### Picking a crystal with a set minimum direct gap from crystals of space group I-4m2

Which of these 11 crystals of space group I-4m2 has a minimum direct gap of 0.585 eV, give or take 0.050 eV? One candidate at a time, MS2 calculations in GPAW answer that. Structures came from an earlier relaxation with r2SCAN.

For all candidates, the mean atomic mass is known beforehand:

```
candidate    mean atomic mass (u)
Sc2GeTe2Se2                    82
AlB2AsP2                       31
CsLiAu2Cl6                     75
Zn3TeS2                        65
MgZn2O3                        34
AlIn2AsP2                      66
AlGa2AsP2                      51
SiGe5                          65
ZrGeO4                         38
Cd3TeS2                        88
CaZn2O3                        36
```

Earlier results for crystals of space group I-4m2 show that those with a higher mean atomic mass mostly have a smaller minimum direct gap, which helps guide the choice.

For CaZn2O3, the first candidate, the calculation gives 1.546 eV. Since the result is above the target, I picked Zn3TeS2, with a higher mean atomic mass of 65 u, and got 1.427 eV. Too high. Moving to a higher mean atomic mass, the next candidate is Sc2GeTe2Se2 at 82 u, giving 0.572 eV. With 0.572 eV, Sc2GeTe2Se2 is within range of 0.585 eV. In total it took three runs.